At what biaxial strain in the (001) plane does the density of Ta3VO10 (Pm) come to 6.58 g/cm³, within a tolerance of 0.01 g/cm³? This is settled by calculations at the LDA level in the unnamed code. Calculations are, however, available only at 0, +1.2, +2.4 and +3.6 %, so the answer must be drawn from these settings alone.

Starting at +2.4 %, one obtains 6.68 g/cm³. +3.6 % is the setting taken next. The reasoning is straightforward: the value is at present too high, and stretching a crystal usually lowers its density. At +3.6 % the calculation gives 6.58 g/cm³. This falls within the tolerance, and the search concludes after two runs.